**Cd (hcp): adjusting pressure to reach a set volume per atom**

The question was at which pressure the volume per atom of Cd (hcp) reaches 21.3 Å³, within 0.1 Å³. We answered it with r2SCAN calculations in GPAW. Runs were only possible at 0, 1, 2 and 3 GPa.

The search began at 0 GPa. The result was 21.8 Å³. Because pressure lowers the volume per atom and the last result was too high, the next setting followed directly: 2 GPa. Its run gave 21.0 Å³. A straight line through the last two runs reached the target at about 1.2 GPa. The nearest available setting was 1 GPa, which gave 21.4 Å³. That result met the target of 21.3 Å³, and no further runs were made.